This search looks among 10 crystals that contain silicon for one with a formation energy of -2.5617 eV/atom, within 0.0600 eV/atom. Candidates are calculated one by one with MACE-MPA-0 in MACE.

The volume per atom of every candidate is known from earlier calculations. We list them below.

| candidate | volume per atom (Å³) |
|---|---|
| CoSi (NiAs type) | 12.175 |
| MnNiSi (Pnma) | 12.030 |
| NdMn6Si6 (P6/mmm) | 13.550 |
| Nb3V3Si2 (R32) | 14.815 |
| SiGe3Sn4O16 (Immm) | 10.890 |
| TiSi2SnO8 (Immm) | 9.738 |
| VCo6Si6 (P6/mmm) | 11.600 |
| NiRuSi2 (P2_1) | 12.172 |
| Zr3Ti4NbSi8 (Pmm2) | 16.114 |
| Li4Mg2SiSn (Cmm2) | 17.635 |

We choose candidates using a trend in earlier results for crystals that contain silicon. In these, the formation energy is mostly higher when the volume per atom is larger.

We start with Zr3Ti4NbSi8, which gives -0.5227 eV/atom. Too high. A crystal with a smaller volume per atom is next. TiSi2SnO8 has 9.738 Å³ and gives -2.5379 eV/atom. The value fits the target within the tolerance. The search ends after two runs.